Which of 11 single layers that contain sulfur has an electron affinity of 3.8 eV, within 0.1 eV? The candidates were calculated one at a time with PBE0@PBE in GPAW to answer this. The calculations start from structures that had already been relaxed with PBEsol.

Earlier calculations give the band gap of every candidate, and these values are collected in the following table.

```
candidate	band gap (eV)
TaSeSI2	2.8
Al4Ga2Se5S	3.6
NbSeSCl2	3.0
PtSnS4	2.8
CdS	2.3
Ba3SO6	5.2
NbSeSI2	2.9
Pb3SO6	4.4
MoS2	3.0
NbSeSBr2	3.1
Sn3SO6	3.8
```

For single layers that contain sulfur, previous results indicate that the electron affinity is mostly smaller when the band gap is larger, and the search made use of this. The first calculation, for NbSeSBr2, gives an electron affinity of 2.9 eV. The value is too low, which points to a crystal with a smaller band gap, and CdS, whose band gap is 2.3 eV, yields 3.8 eV. The value is close enough to 3.8 eV to identify this crystal as the one sought, after two runs.